We searched for the strain along [001] under uniaxial stress that gave ZrNb5CN5 (P4mm) a transverse strain of -0.16 %, within 0.04 %. The calculations used MACE-MPA-0 in MACE. The available settings were -1.6, -0.8, +0.8 and +1.6 %. No others could be used.

First we tried -1.6 %. That gave 0.39 %. The current value was too high. The next step followed from the fact that a crystal that is stretched in one direction usually shrinks across it. We chose -0.8 %. It gave 0.19 %. A straight line through the last two runs reached the target at about +0.60 %. The nearest available setting was +0.8 %. It gave -0.17 %. The target was -0.16 %, and this result fell within the tolerance. The search ended.